The question: at which biaxial strain in the (0001) plane does the density of LaNd (R-3m) reach 6.514 g/cm³, within 0.009 g/cm³? We answer it with PBE calculations in VASP. Only -1.5, -0.75, 0, +0.75 and +1.5 % can be used as settings.

The search begins at 0 %, where the value is 6.622 g/cm³.

The value so far is too high. Since stretching a crystal usually lowers its density, the next setting is +1.5 %. It gives 6.496 g/cm³.

So the answer lies between 0 % and +1.5 %. Next we try +0.75 %. Result: 6.540 g/cm³.

The search ends without a match. The target of 6.514 g/cm³ falls between the results for +0.75 % and +1.5 %. These are neighbouring settings, but both miss the tolerance. We report +1.5 %, which gives 6.496 g/cm³. Linear interpolation puts the target near +1.19 %.